A crystal with the target maximum gap near the Fermi level among tin-doped crystals

This section describes how I searched 10 tin-doped crystals for a maximum gap near the Fermi level of 1.120 eV (within 0.100 eV), computing the maximum gap near the Fermi level for each candidate in turn with PBEsol in the unnamed plane-wave code. The table below gives the distance to the site's neighbours of every candidate, taken from earlier calculations.

```
candidate   crystal structure                                                                defect  mean distance to neighbours (Å)
TiAl2O5                  Cmcm                                            Sn-doped, cell of 48 atoms                             2.04
Al5SbAs3P                 R3m                                            Sn-doped, cell of 40 atoms                             2.58
BP                   wurtzite                                            Sn-doped, cell of 72 atoms                             2.34
Na3VO4                  I-42m   Sn-doped, +2.4% biaxial strain in the (001) plane, cell of 32 atoms                             1.96
Rb3As5O9                 P31m                                            Sn-doped, cell of 34 atoms                             2.09
CaV2O6                   C2/m                                            Sn-doped, cell of 27 atoms                             2.01
MgZnO2                     Cm                                            Sn-doped, cell of 24 atoms                             2.23
K5CuSb2                  R-3m  Sn-doped, +1.2% biaxial strain in the (0001) plane, cell of 32 atoms                             2.49
In2HgS4              I4_1/amd                                            Sn-doped, cell of 28 atoms                             2.64
Zn2CuAs2O8                P-1                                            Sn-doped, cell of 26 atoms                             1.98
```

Earlier results for tin-doped crystals show that those with a larger distance to the site's neighbours mostly have a smaller maximum gap near the Fermi level. I used this to guide the choice of the next candidate.

1. For the first candidate, Sn-doped Rb3As5O9, the calculation gives 2.676 eV.
2. To bring the result down, I turned to Sn-doped K5CuSb2, which has a larger distance to the site's neighbours of 2.49 Å. Its result is 0.434 eV.
3. A straight line through the last two results puts the target at a distance to the site's neighbours of about 2.37 Å. Of the remaining candidates, Sn-doped BP comes nearest (2.34 Å), and it gives 0.759 eV.
4. A linear estimate from the last two points gives a distance to the site's neighbours of about 2.17 Å, so I chose Sn-doped MgZnO2, whose distance to the site's neighbours of 2.23 Å is the nearest among the remaining candidates. This gives 0.946 eV.

Based on the results so far and the rule that guided the search, the crystal I was looking for should have a distance to the site's neighbours between 2.09 Å and 2.23 Å. None of the candidates I had not yet tried falls in that range, so I ended the search after four runs. The closest result was that of Sn-doped MgZnO2, with 0.946 eV.